Selection of a crystal with a target band gap from crystals that contain silicon

A band gap of 11.841 eV, within 0.300 eV, is the target of this search among 12 crystals that contain silicon. For each candidate, the band gap is obtained from a separate G0W0@PBE calculation in VASP 6.6.1. The crystal structures used here had been relaxed beforehand with r2SCAN. Known values of the mean atomic mass for the candidates are collected in the table below.

<table>
<tr><th>candidate</th><th>structure</th><th>mean atomic mass (u)</th></tr>
<tr><td>CaSiF6</td><td>Fm-3m</td><td>23</td></tr>
<tr><td>CrSi2</td><td>P6_422</td><td>36</td></tr>
<tr><td>SiSn3O8</td><td>Immm</td><td>43</td></tr>
<tr><td>SiGeO4</td><td>Cmmm</td><td>27</td></tr>
<tr><td>Si2GeC</td><td>I-42d</td><td>35</td></tr>
<tr><td>HfSi2SnO8</td><td>Immm</td><td>40</td></tr>
<tr><td>Si5Ge</td><td>P3m1</td><td>36</td></tr>
<tr><td>SiGeO4</td><td>I4_1md</td><td>27</td></tr>
<tr><td>ZnCdSi2O6</td><td>R3</td><td>33</td></tr>
<tr><td>RuSi</td><td>zinc blende</td><td>65</td></tr>
<tr><td>Si3GeO8</td><td>C2/m</td><td>24</td></tr>
<tr><td>YInSi2O7</td><td>C2</td><td>34</td></tr>
</table>

The choice of candidates is guided by earlier results for crystals that contain silicon, in which a higher mean atomic mass mostly goes with a smaller band gap.

The search starts with SiSn3O8, which gives 3.254 eV. This result is below the target, so a crystal with a lower mean atomic mass is taken next: CaSiF6, whose mean atomic mass is 23 u. It gives 11.661 eV. With this result inside the tolerance, the crystal is identified as the one sought, after two runs.